Using RPBE+D3 in GPAW 26.7.0, we calculate the band gap of 12 crystals of three elements one at a time until we find one that reaches 3.7 eV within 0.1 eV. Before these calculations were made, the crystal structures had been relaxed with a different method, PBE.

To steer the search we use the mean atomic mass, which is already known for every candidate, as shown in the table below.

```
candidate,structure,mean atomic mass (u)
AuSbTe2,R-3m,143.5
Al2BiSb,P-4m2,96.2
InCuO2,P6_3/mmc,52.6
KSrBr3,P4/mbm,73.3
Zn3CdO4,P3m1,46.6
AlGa2Bi3,P6_3mc,132.2
LaGaO3,cubic perovskite,51.3
Mg2Ga2O5,P2_1/m,29.8
Al3InO6,R3,29.2
BaAu4Bi2,R-3m,191.9
Na2CdSn,P6_3/mmc,69.3
MgZn5S6,Cm,45.3
```

Our choice is guided by earlier results for crystals of three elements, in which a higher mean atomic mass mostly went along with a smaller band gap. We start with Mg2Ga2O5, whose band gap comes out as 2.7 eV. As the last result is too low, we pick Al3InO6, whose mean atomic mass of 29.2 u is lower, and find 3.6 eV. With this result inside the tolerance, we have found the crystal we were looking for.